Screening crystals of space group C2/m for a target minimum direct gap

Here we search among crystals. There are 11 crystals of space group C2/m to choose from. We want a minimum direct gap of 6.369 eV (within 0.100 eV). Each calculation uses the unnamed code with r2SCAN and covers one candidate. From earlier calculations, we have the following values of volume per atom.

```
candidate,volume per atom (Å³)
Mg2TaN3,10.39
Cs2BiSbTe4,40.66
LuCN,13.10
Pb3Se2S,28.51
YSc4N5,12.06
TiO2,11.89
Na2LiRh3O6,10.35
Ti3Pb2O8,13.89
Na2HfZnO4,11.52
Li3Al2GaO6,8.27
Ba2Sn3O8,16.21
```

Among crystals of space group C2/m, a larger volume per atom mostly goes with a smaller minimum direct gap. This guides our choice.

First up: Pb3Se2S. We get a minimum direct gap of 0.683 eV. Since the value is too low, a crystal with a smaller volume per atom is chosen next. This is Li3Al2GaO6, with 8.27 Å³, and it gives 6.412 eV. That is our crystal. In total we made two runs.